Picking out one of the crystals that contain nitrogen by its transverse speed of sound

Goal: find, among 11 crystals that contain nitrogen, a crystal with a transverse speed of sound of 4.1 km/s, within 0.1 km/s. We run MACE-MPA-0+D3(BJ) in MACE on one candidate at a time. Earlier calculations give us the volume per atom for each candidate, listed here:

| candidate | volume per atom (Å³) |
|---|---|
| Zr3Si3N8 (P-6) | 13.13 |
| YAlGa2N4 (Cmm2) | 12.54 |
| GaInAsN (Cm) | 19.98 |
| Y7AlN8 (Cm) | 16.10 |
| Si3Ge2SnN8 (Pm) | 11.92 |
| Sc3AlN4 (Cmmm) | 10.51 |
| ZrZnAl2N4 (Pm) | 12.00 |
| Si3Pb3N8 (P-6) | 13.75 |
| Sc2AlInN4 (P2/m) | 10.77 |
| Ba5CaSb2N2 (I4/mmm) | 30.76 |
| Y7ScIn4N12 (I4/mmm) | 13.71 |

For crystals that contain nitrogen, a larger volume per atom has mostly gone with a lower transverse speed of sound in earlier results, so that's a useful guide here.

First up is Si3Pb3N8: 2.1 km/s. This is too low. A crystal with a smaller volume per atom is next. This is Sc3AlN4, with a volume per atom of 10.51 Å³. It gives 6.1 km/s. A linear estimate from the last two runs points to a volume per atom of around 12.13 Å³. So next is ZrZnAl2N4, at 12.00 Å³, and the result is 3.9 km/s. A straight line through the last two results puts the target at a volume per atom of about 11.86 Å³. The closest remaining candidate is Si3Ge2SnN8, at 11.92 Å³, and it gives 4.1 km/s. So this is the crystal we were looking for.